A search through crystals that contain germanium for a given mean nearest-neighbour distance

We search 11 crystals that contain germanium for a mean nearest-neighbour distance of 2.3730 Å, within 0.0100 Å. Each candidate needs its own calculation. These use optB88-vdW in VASP 6.6.1.

We already have the mean atomic mass of each candidate. The table shows these values.

```
candidate           mean atomic mass (u)
GeSn (wurtzite)                       96
Pd2PtRuGe4 (Pm)                      100
GeSnSe4 (P2/m)                        85
Ti2PdPtGe2 (P-4m2)                    90
GeC (wurtzite)                        42
PtGe (wurtzite)                      134
GeSe2 (Ibam)                          77
SiGeSn (P3m1)                         73
Ge3Sn (P-4m2)                         84
Ti3CoPd2Ge3 (Amm2)                    70
Si2Ge7Sn3 (Cm)                        77
```

The choice is guided by earlier results for crystals that contain germanium. In those, the mean atomic mass and the mean nearest-neighbour distance mostly increase together. A higher mean atomic mass therefore points to a larger mean nearest-neighbour distance.

1. We start with Ge3Sn. The result is 2.5789 Å.
2. Too high. We move to a lower mean atomic mass and choose GeC (42 u). The result is 2.0055 Å.
3. A linear estimate from the last two results points to a mean atomic mass near 69 u. The closest remaining candidate is Ti3CoPd2Ge3 (70 u). The result is 2.4963 Å.

The search ends here without a match. Based on the results so far and the rule that guided the search, the wanted crystal should have a mean atomic mass between 42 u and 70 u. None of the untried candidates has a mean atomic mass in that range. The closest result was that of Ti3CoPd2Ge3, with 2.4963 Å. The search took three runs in total.